# Search among crystals of two elements for a specified effective electron mass

Calculations with r2SCAN in VASP 6.6.1 were performed for one candidate at a time, in order to identify among 11 crystals of two elements one whose effective electron mass is 0.21 mₑ, within 0.02 mₑ.

Earlier calculations have provided the band gap for each candidate. These values are given below.

```
candidate    structure  band gap (eV)
InP        zinc blende           1.04
Ga4I7             R-3m           1.09
Rb3Sb         P6_3/mmc           0.45
AgI        zinc blende           1.79
Cd3P2             Ia-3           0.48
NaBr              Cmcm           4.53
CaSe2           I4/mmm           0.59
WS3             P4/ncc           1.12
CsN3            P4/mmm           4.23
Al2Se3              R3           1.58
SrTe         rock salt           2.15
```

Earlier results for crystals of two elements show that those with a larger band gap mostly have a larger effective electron mass. This relation was used to guide the choice of candidates.

First, Cd3P2 was calculated, yielding an effective electron mass of 0.05 mₑ. A crystal with a larger band gap was needed after this low value, and Al2Se3, at 1.58 eV, was calculated, giving 0.21 mₑ. This crystal is thus the one that was looked for, and no further candidates were calculated.